The mean nearest-neighbour distance of crystals that contain cadmium: looking for a match

Among 9 crystals that contain cadmium, the search is for a crystal with a mean nearest-neighbour distance of 2.6191 Å, allowing 0.0200 Å. Each candidate's mean nearest-neighbour distance is computed in turn with r2SCAN in VASP 6.6.1.

For each candidate, the mean atomic mass is available in advance, as shown here.

```json
[
  {"candidate": "In2CdSnAsP3", "structure": "Cm", "mean atomic mass (u)": 78.6},
  {"candidate": "Cd2TeSe", "structure": "R-3m", "mean atomic mass (u)": 107.8},
  {"candidate": "CdPb3Te4", "structure": "C2/m", "mean atomic mass (u)": 155.6},
  {"candidate": "Cd6Te5Se", "structure": "P2/m", "mean atomic mass (u)": 116.0},
  {"candidate": "Cd4Te2SeS", "structure": "P3m1", "mean atomic mass (u)": 102.0},
  {"candidate": "MgCd", "structure": "CsCl type", "mean atomic mass (u)": 68.4},
  {"candidate": "MgCd2Te2S", "structure": "Imm2", "mean atomic mass (u)": 89.4},
  {"candidate": "Mg3Zn2CdTe6", "structure": "P31m", "mean atomic mass (u)": 90.1},
  {"candidate": "Cd5CuO6", "structure": "P31m", "mean atomic mass (u)": 60.1}
]
```

The choice of candidates is guided by a trend seen in earlier results for crystals that contain cadmium, in which a higher mean atomic mass is mostly accompanied by a larger mean nearest-neighbour distance.

For Cd4Te2SeS, the first crystal examined, the result is 2.6796 Å. Too high, then. Moving to a lower mean atomic mass leads to Mg3Zn2CdTe6 (90.1 u), for which the calculation returns 2.7138 Å. The result for Mg3Zn2CdTe6 moved away from the target, against the rule of thumb, so the mean atomic mass is evidently not all that counts. The search continues. With the value above the target, In2CdSnAsP3 is chosen for its lower mean atomic mass of 78.6 u. Its result is 2.5492 Å. Linear estimation gives a mean atomic mass of about 83.5 u for the target. Among the candidates left, MgCd2Te2S lies nearest at 89.4 u, and its result is 2.6245 Å. The result identifies this crystal as the one sought, which concludes the search.